## Finding the shear strain between [0001] and [11-20] that gives CdSnS3 (R32) the wanted mean nearest-neighbour distance

The question is at which shear strain between [0001] and [11-20] the mean nearest-neighbour distance of CdSnS3 (R32) reaches 2.5486 Å, within 0.0004 Å. We answer it with PBEsol calculations in VASP. Runs exist for 0, +1.5, +3 and +4.5 %. Those are the only settings we can pick from.

So first we try 0 %. That gives 2.5575 Å.
So the opening run was at the edge of the range, and it gave too high a value. There is no room to go further out, which means every remaining candidate is on one side. We take +3 % next and get 2.5519 Å.
Using a straight line through the two latest runs, we'd expect the target at about +4.8 %. We run the nearest setting, +4.5 %, and get 2.5486 Å.
This result is within the tolerance, which ends the search.